At which strain along [0001] under uniaxial stress does the volume per atom of Al2SbP (R3m) come to 24.95 Å³, within 0.02 Å³? Calculations with PBE in ABINIT answer this. Only the settings -3, -2, -1 and 0 % are available for this search.

At -1 %, the first calculation gives 25.09 Å³.
The current value is too high. It is known that stretching a crystal usually gives it more volume. This points the search to -3 %, and the run there gives 24.81 Å³.
By a linear estimate from the last two runs, the target lies at about -2.0 %. At the nearest setting, -2 %, the result is 24.95 Å³.
The value falls within the tolerance of the target, which ends the search.